**Locating a required effective hole mass among crystals that contain gallium**

Problem: 11 crystals that contain gallium are candidates for an effective hole mass of 1.623 mₑ, within 0.060 mₑ. We calculate them one by one with PBEsol in CP2K.

Start from band gap, known for each candidate from earlier calculations.

| candidate | structure | band gap (eV) |
|---|---|---|
| AlGaO3 | R3c | 3.60 |
| Ga2AsP | Pmn2_1 | 0.69 |
| Al2Ga2InAs5 | R3m | 0.30 |
| AlGa2BN4 | Cm | 2.74 |
| AlGa2P2N | I-4m2 | 0.56 |
| Al3Ga2InSb6 | Cm | 0.41 |
| AlGa2InO6 | R3 | 2.38 |
| GaP | zinc blende | 1.47 |
| ScAl2GaS6 | R3 | 1.37 |
| ScGaIn4N6 | C2/m | 0.41 |
| GaB2PN2 | I-4m2 | 0.78 |

Use the trend found earlier for crystals that contain gallium: a larger band gap mostly means a larger effective hole mass.

Calculating ScGaIn4N6 first yields an effective hole mass of 0.564 mₑ. The result is below the target, so we move to a larger band gap and take AlGa2InO6, at 2.38 eV. Result: 1.644 mₑ. This crystal meets the tolerance and ends the search.